Which of 11 crystals that contain calcium has a formation energy of −2.108 eV/atom, within 0.090 eV/atom? The formation energy is calculated with PBE in VASP, one candidate at a time. Known values of the volume per atom, from earlier calculations:

| candidate | volume per atom (Å³) |
|---|---|
| Ca3LaSi8 (P-4m2) | 21.1 |
| CaNb2Sn3O9 (P-3m1) | 15.3 |
| Ca2Mg4Bi3Sb (Cm) | 30.2 |
| Sr4Ca3Ni3 (P6_3mc) | 31.8 |
| SrCaMg4 (P6_3mc) | 29.8 |
| Ca2TaSbO6 (I4/m) | 14.0 |
| Ca3Mg3FeP4 (P6_3mc) | 20.5 |
| CaCuSeO (Cmcm) | 16.7 |
| Ca2VNiO6 (P4/mmm) | 10.8 |
| K2Ca2AsP (P4mm) | 32.9 |
| Ca2SnO4 (Pbam) | 13.5 |

The choice is guided by earlier results for crystals that contain calcium: where the volume per atom is larger, the formation energy is mostly higher as well.

1. The first candidate is Ca2SnO4, with a formation energy of −2.494 eV/atom.
2. Since the value is too low, CaCuSeO is tried next for its larger volume per atom of 16.7 Å³. It gives −1.327 eV/atom.
3. A straight line through the last two results puts the target at a volume per atom of about 14.6 Å³. Ca2TaSbO6 comes nearest among those left, at 14.0 Å³, and gives −2.462 eV/atom.
4. Linear estimate: a volume per atom of about 14.8 Å³. Nearest remaining candidate: CaNb2Sn3O9, at 15.3 Å³. Result: −2.079 eV/atom.

The result lies within the tolerance, so this is the crystal being sought.